Among 15 crystals that contain copper, one is sought whose shear modulus lies within 1.0 GPa of 66.7 GPa. Candidates are calculated one after the other, using EAM in LAMMPS. Earlier calculations give the mean nearest-neighbour distance of each candidate. They are listed below.

```
candidate     structure  mean nearest-neighbour distance (Å)
CoNi2Cu4           Imm2                               2.5038
NiCu6Pt           P-6m2                               2.5175
CuPd3              Pmmm                               2.6841
CoNiCu             I4mm                               2.4926
TiAlCu             Imma                               2.6552
Co3NiCu            Imm2                               2.4900
Al3Cu4             C2/m                               2.5778
TaCu2            P6/mmm                               2.5125
Fe2Co3Cu2Pt7       P4mm                               2.6085
NiCuAgPd             Cm                               2.6555
Co2NiCu3          P-3m1                               2.5076
CuAg            WC type                               2.7377
CoNiCuPd           Pmm2                               2.5418
CoCu2Pt            Pmmm                               2.5013
Co5CuAg2           P3m1                               2.5504
```

The choice is guided by earlier results for crystals that contain copper. In these, a larger mean nearest-neighbour distance mostly comes with a lower shear modulus.

1. The search starts with NiCuAgPd. The result is 36.0 GPa.
2. The value falls short. Moving to a smaller mean nearest-neighbour distance, the next candidate is Co3NiCu (2.4900 Å). It gives 66.7 GPa.

This crystal is the match. The search took two runs.